Search over share of Te replaced by Se for a target density in Cd4HgTe5 (Imm2)

The aim is to find the share of Te replaced by Se for which Cd4HgTe5 (Imm2) has a density of 5.98 g/cm³, with a tolerance of 0.01 g/cm³. Each run is a calculation with r2SCAN in VASP. Results can be looked up for the settings 0, 40, 60, 80 and 100 %, but not for any intermediate setting.

A first calculation at 60 % yields 6.03 g/cm³. Too high. Since one point says nothing about the direction, we make a second run at 100 %, which gives 5.97 g/cm³. That is close enough to the target of 5.98 g/cm³, and the search ends after two runs. Interpolation between the runs places an exact 5.98 g/cm³ at about 93.3 %.